Search over pressure for Cs4TiSnCl12 (P4/mmm), target lattice parameter c 9.86 Å within 0.02 Å, using PBEsol in VASP. Choice of setting is restricted to 0, 0.5, 1 and 2 GPa.

Start at 0 GPa, giving 10.25 Å. So far the value is too high. It is known that pressure usually shortens the lattice parameters, so the next run uses 0.5 GPa and gives 10.12 Å. The step went the right way but not far enough. 1 GPa gives 10.01 Å. By a linear estimate the target lies at about 1.68 GPa. Next run at 2 GPa, the nearest setting: 9.85 Å. That meets the target of 9.86 Å within tolerance after four runs. Search complete.

The runs described above are listed below in the order they were made.

| pressure (GPa) | c (Å) |
|---|---|
| 0 | 10.25 |
| 0.5 | 10.12 |
| 1 | 10.01 |
| 2 | 9.85 |